For HgTe (zinc blende), the share of Te replaced by S is varied until the shear modulus is 22.14 GPa within 0.70 GPa. All runs use Stillinger-Weber in LAMMPS. No settings other than 0, 25, 50, 75 and 100 % are available for runs.

A first run at 75 % yields 20.74 GPa.

Too low. With one run the direction is unknown, so a second run is made at 50 %: 16.48 GPa.

The change was in the wrong direction. A run at 100 % yields 24.21 GPa.

Between the neighbouring settings 75 % and 100 % the result passes 22.14 GPa without either coming within the tolerance. The nearest result is 20.74 GPa, for 75 %. A straight line between the two gives the target at about 85 %.